For Sn (I4_1/amd), the question is which share of Sn replaced by Si brings the c-axis product of resistivity and mean free path to 9.159 ×10⁻¹⁶ Ω m², within 0.100 ×10⁻¹⁶ Ω m². This is answered by calculations with PBEsol in VASP. Runs are limited to 0, 25, 50, 75 and 100 %, and no intermediate settings are available.

The first run, at 75 %, gives 6.981 ×10⁻¹⁶ Ω m².

The value falls short of the target. Since one run alone does not indicate the direction, we try 50 % next and obtain 7.932 ×10⁻¹⁶ Ω m².

Drawing a straight line through the two most recent points gives about 18 % for the target. The closest setting we can use is 25 %, and it yields 8.925 ×10⁻¹⁶ Ω m².

The direction was correct, but the step was not large enough, so a run at 0 % follows. It yields 9.220 ×10⁻¹⁶ Ω m².

The target value is thus reached within the tolerance, and the search ends at this point.

Interpolated between the calculated points, 9.159 ×10⁻¹⁶ Ω m² is reached at about 5.2 %.